Calculations with r2SCAN in VASP 6.6.1 are used to find the biaxial strain in the (111) plane at which ScSe (rock salt) has a volume per atom of 20.17 Å³, within 0.04 Å³. No settings other than -4.5, -3, -1.5 and 0 % can be used for runs.

The first run, at 0 %, gives 20.45 Å³. Because stretching a crystal usually gives it more volume, and the value so far is too high, the search was moved to -3 %. A value of 19.95 Å³ was found. A straight-line estimate through the last two points gives about -1.7 %. The nearest available setting is -1.5 %, and it yields 20.19 Å³. With this, 20.17 Å³ is reached within the tolerance, and no further setting is tried.